**Ni3Ge (Cu3Au type): adjusting pressure to reach a set Drude plasma energy**

This search aimed to find the pressure that brings the Drude plasma energy of Ni3Ge (Cu3Au type) to 1.808 eV, within 0.004 eV. All runs used PBEsol in VASP. Only the settings 0, 4, 8 and 12 GPa were available for the runs.

Starting at 0 GPa, we obtained 1.772 eV. After the first run at the end of the range gave too low a value, the only settings left were on one side of it. We ran 8 GPa next. The result was 1.832 eV.

Following a straight line through the last two points, the target should be reached near 4.8 GPa. We used 4 GPa, the nearest available setting, and obtained 1.807 eV. This was close enough to 1.808 eV, which ended the search after three runs.